Calculations in the unnamed code with PBEsol are used here. They should find the biaxial strain in the (010) plane at which Pd2TeSe3 (P2_1) reaches a mean nearest-neighbour distance of 2.5457 Å, within 0.0010 Å. Only a limited set of settings is available. It consists of 0, +0.8, +1.6 and +2.4 %.

At 0 %, the first run gives 2.5622 Å. Because the first run sat at the end of the range and came out too high, only one side can be searched. +0.8 % is tried next. It yields 2.5599 Å. Right direction, too short a step. We go on to +1.6 % and get 2.5459 Å. Close enough. The target of 2.5457 Å is reached, and the search ends after three runs.